Which of 11 crystals that contain antimony has an effective electron mass of 0.195 mₑ, within 0.030 mₑ, is examined here with r2SCAN in VASP, the effective electron mass being calculated for one candidate at a time.

The band gap of each candidate, known from earlier calculations, is listed in the following table.

| candidate | band gap (eV) |
|---|---|
| ZrCoSb (half-Heusler) | 1.2 |
| Al3GaSb2As2 (P3m1) | 0.4 |
| Al4SbAsP2 (P-42m) | 0.9 |
| K3SbSe4 (R3c) | 1.8 |
| Ba2LaSbO6 (C2/m) | 4.7 |
| AlInSbP (P-4m2) | 0.5 |
| AlGa4SbAs4 (Cm) | 0.7 |
| Na3SbO4 (I-43m) | 2.9 |
| Al8In2Sb2As3P5 (Cm) | 0.7 |
| Al4Ga2Sb5As (Cm) | 0.8 |
| AlGa2Sb3 (Cm) | 0.6 |

Among crystals that contain antimony, a larger band gap has been found in earlier results to go mostly with a larger effective electron mass, and the selection was guided accordingly.

1. A value of 0.097 mₑ is found for the first candidate, AlInSbP.
2. The result lies below the target. Accordingly, Al4Ga2Sb5As, whose band gap of 0.8 eV is larger, is calculated next and gives 0.196 mₑ.

This crystal is therefore the one that was sought, and the search was concluded after two runs.